It is to be determined at which biaxial strain in the (110) plane the maximum zone-centre phonon frequency without LO shift of InAgS2 (I-42d) reaches 332.78 cm⁻¹, within 0.40 cm⁻¹. This is answered by calculations with r2SCAN in the unnamed code. Only the settings -3, -2, -1 and 0 % are available for runs.

A first calculation at 0 % yields 323.93 cm⁻¹. The first run was made at the extreme setting of the range, and the value obtained there was too low. Only settings on one side remain, so −1 % is run next. It gives 327.00 cm⁻¹. The last two runs are joined by a straight line, which meets the target at roughly −2.9 %. A run at −3 %, the nearest available setting, yields 332.74 cm⁻¹. This is within the tolerance around the target of 332.78 cm⁻¹, and the search is ended after three runs.